### Finding a crystal with the right band gap among crystals of space group Cm that contain nitrogen

Our question: among 14 crystals of space group Cm that contain nitrogen, which one has a band gap of 1.971 eV, to within 0.090 eV? Each candidate is calculated separately with rev-vdW-DF2 in VASP. From earlier calculations, we already know the formation energy of each candidate. They are listed here.

```
candidate	formation energy (eV/atom)
Al3B3AsN5	-0.614
MoTeN3F3	-0.835
Al3GaB2N6	-0.923
Sc3AlB2N6	-1.191
AlB3P2N2	-0.524
Al3B3SbN5	-0.563
B3PN2	-0.692
Al3InB2N6	-0.790
InB5N6	-0.887
Ta2W4CN5	-0.603
AlBAsN	-0.350
GaB4As2N3	-0.202
B5SbN6	-0.957
AlBSbN	-0.180
```

When we look at earlier results for crystals of space group Cm that contain nitrogen, a higher formation energy tends to go with a smaller band gap. That gives us a sensible way to choose.

Our first calculation is for B3PN2, with a result of 0.810 eV. The result is below the target. Following the rule of thumb, we move to a lower formation energy and choose B5SbN6 (-0.957 eV/atom), which gives 2.767 eV. From a linear estimate through the last two points, the target lay near a formation energy of -0.849 eV/atom. The nearest candidate left was MoTeN3F3, with -0.835 eV/atom. Its result was 0.753 eV. A linear estimate from the last two results suggests a formation energy of about -0.909 eV/atom. Among the crystals still left, Al3GaB2N6 is nearest, at -0.923 eV/atom. Its result is 1.989 eV. This is within the tolerance of the target, so this crystal is the one we were looking for.